**Control of mean nearest-neighbour distance in CoNi4Ru3 (P2/m) by shear strain between [001] and [010]**

This study identifies, by calculation, the shear strain between [001] and [010] required for the mean nearest-neighbour distance of CoNi4Ru3 (P2/m) to equal 2.5102 Å within 0.0010 Å. All runs use PBEsol as implemented in VASP 6.6.1. Runs are available exclusively at 0, +1.12, +2.25 and +3.38 %, and no intermediate settings were examined.

The first calculation, at 0 %, gives 2.5129 Å. With the extreme setting yielding an excessive value in the first run, the remaining candidates all lie on a single side. The subsequent calculation at +2.25 % returns 2.5026 Å. The runs at 0 % and +2.25 % lie on either side of the target, so +1.12 % is tried next and yields 2.5097 Å. The result agrees with 2.5102 Å to within the tolerance, so the search ends here, after three runs in total. The interpolated setting for exactly 2.5102 Å is approximately +0.94 %.

The runs described above are listed below in the order in which they were carried out.

```
strain (%),mean nearest-neighbour distance (Å)
0,2.5129
2.25,2.5026
1.12,2.5097
```